Which of 10 crystals of space group P3m1 has a maximum zone-centre phonon frequency without LO shift of 504.3 cm⁻¹, within 20.0 cm⁻¹? You calculate the maximum zone-centre phonon frequency without LO shift for one candidate at a time with MACE-MPA-0 in MACE.

For each candidate we already know the mean nearest-neighbour distance from previous calculations, as the table shows.

| candidate | mean nearest-neighbour distance (Å) |
|---|---|
| Al3Sb2As | 2.577 |
| NiAuPdSn | 2.548 |
| ZrHfNbPb3O9 | 2.107 |
| NiRh2Ru | 2.579 |
| Si3C13 | 1.646 |
| Mg3Cd3SeS5 | 2.522 |
| AlCuAg2 | 2.640 |
| LaY2TiO6 | 2.235 |
| VWMoC | 2.322 |
| B6As3P2N | 1.929 |

Past results for crystals of space group P3m1 guide the search. In these crystals a larger mean nearest-neighbour distance mostly means a lower maximum zone-centre phonon frequency without LO shift.

The first candidate is NiAuPdSn, and its maximum zone-centre phonon frequency without LO shift comes out as 217.4 cm⁻¹. Too low, so you choose VWMoC, whose mean nearest-neighbour distance is smaller at 2.322 Å. The calculation gives 479.3 cm⁻¹. From a linear estimate, the target sits at a mean nearest-neighbour distance of about 2.300 Å. LaY2TiO6, with 2.235 Å, is the nearest candidate left and gives 496.1 cm⁻¹. That matches the target of 504.3 cm⁻¹, and the search ends after three runs.